### Choosing biaxial strain in the (0001) plane to set the density of YAuO2 (P6_3/mmc)

Using CHGNet 0.3.0+D3(BJ) in the chgnet package, I look for the biaxial strain in the (0001) plane at which YAuO2 (P6_3/mmc) reaches a density of 7.969 g/cm³, within 0.009 g/cm³. Runs are available at -0.5, 0, +0.5 and +1 % and at no other settings.

My first run is at 0 %. It gives 8.028 g/cm³. My current result is too high, and stretching a crystal usually lowers its density. I therefore chose +0.5 % and obtained 7.969 g/cm³. This meets the target within the tolerance, which ends the search after two runs.